Setting the mean nearest-neighbour distance of WPb3O6 (Fm-3m) by adjusting the pressure

For WPb3O6 (Fm-3m), I determine with PET-OMAD-S calculations in UPET the pressure at which the mean nearest-neighbour distance comes to 2.1581 Å within 0.0010 Å. The settings available to me were 0, 1.5, 3 and 6 GPa, and I have no results in between.

A first calculation at 0 GPa results in 2.1832 Å. At this point my result was too high. It is known that pressure usually brings the atoms closer together, so the next setting I chose was 1.5 GPa, and it yielded 2.1765 Å. From a linear estimate based on the last two runs, I expect the target near 5.6 GPa. I run the closest available setting, 6 GPa, and obtain 2.1585 Å. This matches the target of 2.1581 Å within the tolerance, so I stopped the search after three runs.